### Adjusting strain along [0001] under uniaxial stress to reach a target density in HfN (NiAs type)

At which strain along [0001] under uniaxial stress does HfN (NiAs type) have a density of 13.933 g/cm³, to within 0.010 g/cm³? Calculations with r2SCAN+rVV10 in the unnamed plane-wave code are used to answer this. We can run the calculations at -2.25, -1.5, -0.75 and 0 %, and at no other settings.

The search begins at −1.5 %, which gives 13.996 g/cm³. The value so far is too high. Because stretching a crystal usually lowers its density, the next run uses −0.75 %, which gives 13.927 g/cm³.

Here the result falls within the tolerance around the target 13.933 g/cm³, and the search ends. Between the runs, an interpolation puts exactly 13.933 g/cm³ at about −0.815 %.